For Ba2SrO3 (Cmcm), we look for the pressure that brings the lattice parameter b to 6.34 Å, within 0.01 Å. The runs are done with PBEsol in the unnamed code. Runs can only be done at 0, 1.5, 3, 4.5 and 6 GPa. Nothing in between is available.

The first run, at 6 GPa, gives 6.18 Å.
So far the result is too low. It is known that pressure usually shortens the lattice parameters. This points to 4.5 GPa as the next setting, and it gives 6.21 Å.
Right direction, but too short a step. The run at 3 GPa, further on, yields 6.25 Å.
Joining the last two results by a straight line gives about -0.4 GPa for the target. At 0 GPa, the nearest setting, the result is 6.34 Å.
This lies within the tolerance, and the search ends.